Task: find the biaxial strain in the (001) plane at which the volume per atom of GaP (zinc blende) reaches 19.803 Å³, within 0.050 Å³. Calculations use PBEsol in Quantum ESPRESSO. Calculations are restricted to the settings -2.4, -1.2, 0, +1.2 and +2.4 %.

The initial calculation is made at 0 % and returns 20.101 Å³. The result so far is too high, and stretching a crystal usually gives it more volume. On that basis the search continues with −1.2 %, which returns 19.825 Å³. This is within tolerance of the target, and the search ends.